The task is to find, among 10 crystals that contain cobalt, a crystal with a degree of spin polarisation near the Fermi level of 46.8 %, within 3.0 %. The degree of spin polarisation near the Fermi level is computed for one candidate after another, using AM05 in VASP. Before these calculations, all structures had been relaxed with r2SCAN. The table below gives the known mean atomic mass of every candidate.

```
candidate	mean atomic mass (u)
BaCo2As2 (I4/mmm)	81.0
MnCo5Pd2 (I4/mmm)	70.3
MnCo5Ni2 (I4/mmm)	58.4
MnCo5Pt2 (I4/mmm)	92.5
CoCu4 (R-3m)	62.6
Co3Ni4Cu3 (P3m1)	60.2
BaSrCo2O6 (P-6m2)	43.9
SrCo2As2 (I4/mmm)	71.1
BaSrCo2O6 (P4/mmm)	43.9
TiCoF6 (Fm-3m)	27.6
```

Earlier results for crystals that contain cobalt show a trend. Those with a higher mean atomic mass mostly have a lower degree of spin polarisation near the Fermi level. We use this to guide the choice. Step 1: calculate SrCo2As2. The result is 13.5 %. The result falls short of the target. The next candidate should have a lower mean atomic mass. We take BaSrCo2O6 (P-6m2), whose mean atomic mass is 43.9 u, and obtain 96.1 %. From the last two points, a straight line predicts a mean atomic mass of roughly 60.1 u. The nearest remaining crystal is Co3Ni4Cu3, with 60.2 u. It yields 57.7 %. We draw a straight line through the last two results. It reaches the target near a mean atomic mass of 64.8 u. The closest candidate left is CoCu4 (62.6 u), which gives 46.9 %. That is close enough to 46.8 %. This crystal is our answer.